At which strain along [100] under uniaxial stress does the density of Na2TaBiO6 (P4/mmm) come to 6.562 g/cm³, within 0.010 g/cm³? This is determined with PBEsol in SIESTA. Calculations are available for -2, -1, 0, +1 and +2 % only.

Starting at 0 %, a value of 6.510 g/cm³ is obtained. The result is too low, and stretching a crystal usually lowers its density. The next setting is therefore -2 %, for which 6.621 g/cm³ is obtained.

A straight line through the last two runs reaches the target at about -0.9 %. The nearest available setting, -1 %, gives 6.566 g/cm³. This is within the tolerance, and the search is ended.